The question was which of these 10 crystals that contain tantalum has a density of states near the Fermi level of 0.441 states/eV per atom, give or take 0.040 states/eV per atom. I ran the candidates one by one with r2SCAN+rVV10 in VASP 6.6.1. All crystal structures come from an earlier relaxation with LDA. For guidance I used the mean atomic mass, which is known for all of them:

```
candidate  structure  mean atomic mass (u)
Ta2WCN2         Amm2                    98
Ta2VCN2         Amm2                    75
TaMo5           P2/m                   110
Ta3Nb2          C2/m                   146
TaNb2CN2        Immm                    68
TiTaSiGe          Pm                    82
ScTa2Fe       P4/mmm                   116
TaNb5           P2/m                   108
ZrTa2Fe       P4/mmm                   127
Ta2V2SiC3        R3m                    66
```

For crystals that contain tantalum, earlier results show a clear trend. A higher mean atomic mass usually means a higher density of states near the Fermi level. So I picked candidates with that in mind.

The first run was for TaNb5. It gave a density of states near the Fermi level of 1.309 states/eV per atom. The result was above the target. So I went to a lower mean atomic mass and chose TaNb2CN2 (68 u). That gave 0.404 states/eV per atom. TaNb2CN2 comes out at 0.404 states/eV per atom, which meets the target. That took two runs.